Finding the right biaxial strain in the (110) plane for the density of KTi2PC (P4mm)

We looked for the biaxial strain in the (110) plane that brings the density of KTi2PC (P4mm) to 2.85 g/cm³, with a tolerance of 0.01 g/cm³, using PBEsol in the unnamed code. The calculations could be done at -2.25, -1.5, -0.75 and 0 % only.

At 0 %, the result is 2.75 g/cm³.
Since stretching a crystal usually lowers its density and our value was too low, it made sense to try -1.5 % next. That run gave 2.82 g/cm³.
Drawing a straight line through the last two results puts the target near -2.14 %, so we ran the closest available setting, -2.25 %, and got 2.85 g/cm³.
This is close enough to 2.85 g/cm³, and we are done after three runs.

All of the runs described so far are summarised in the table below, in the order in which they were made.

```
strain (%)  density (g/cm³)
0                      2.75
-1.5                   2.82
-2.25                  2.85
```